Using PBE+D3 in CP2K, I searched 14 crystals of three elements for a band gap of 2.3 eV, within 0.2 eV, one calculation at a time. Before these calculations, I had relaxed the crystal structures with PBEsol.

The table gives the mean atomic mass of each candidate, which I knew beforehand:

\begin{tabular}{lr}
\hline
candidate & mean atomic mass (u) \\
\hline
LaAlO3 (R-3c) & 42.78 \\
Si2Se3S (C2) & 54.19 \\
K6SeC (P-6m2) & 40.70 \\
Na4TeO5 (P-1) & 29.96 \\
CsBrF6 (R-3) & 40.85 \\
Na2CuF4 (P2\_1/c) & 26.50 \\
Ga2InSb3 (C222) & 103.26 \\
Na2GeO3 (Cmc2\_1) & 27.77 \\
Cd4HgS5 (P6\_3mc) & 81.05 \\
AlGa4As5 (Imm2) & 68.05 \\
Si3Ge3N8 (P-6) & 29.59 \\
In2Ag3Au3 (P-6m2) & 143.02 \\
Zn2SeS (P3m1) & 60.45 \\
AlGa7Sb8 (P-4m2) & 93.07 \\
\hline
\end{tabular}

Earlier results offer a useful hint for crystals of three elements. Those with a higher mean atomic mass mostly have a smaller band gap, so I chose with that in mind.

I began with AlGa4As5 and got 0.6 eV.

Since the value is too low, I chose Si3Ge3N8, with a mean atomic mass of 29.59 u, which is lower. The result is 3.4 eV.

Drawing a straight line through the last two results, I expect the target near a mean atomic mass of 44.70 u. The closest candidate left is LaAlO3, at 42.78 u, which gives 4.0 eV.

That step with LaAlO3 took me further from the target, which shows that the mean atomic mass is not everything. The search goes on. Since the value is too high, I chose Zn2SeS, with a mean atomic mass of 60.45 u, which is higher. The result is 1.5 eV.

A straight line through the last two results puts the target at a mean atomic mass of about 54.80 u. Of the remaining candidates, Si2Se3S comes nearest (54.19 u), and it gives 2.3 eV.

This crystal fits the target of 2.3 eV, and I stopped there after five runs.